# Finding the strain along [11-20] under uniaxial stress at which SrBi2O6 (P-31m) reaches a target minimum direct gap

For SrBi2O6 (P-31m), the strain along [11-20] under uniaxial stress is sought at which the minimum direct gap comes to 2.99 eV, with a tolerance of 0.01 eV. Each run is an evGW0@PBEsol calculation in VASP. The structures were taken from an earlier relaxation with r2SCAN. Calculations are available only at 0, +1, +2 and +3 %.

At 0 %, the starting point, the value is 3.05 eV. A value that is too high at the extreme setting of the range leaves only one direction open. The search continued with +2 % and obtained 2.92 eV. From a linear estimate through the last two points, the target lies at about +0.9 %. The next run therefore uses +1 % and gives 2.99 eV. This meets the target 2.99 eV within the tolerance, and no further run is needed.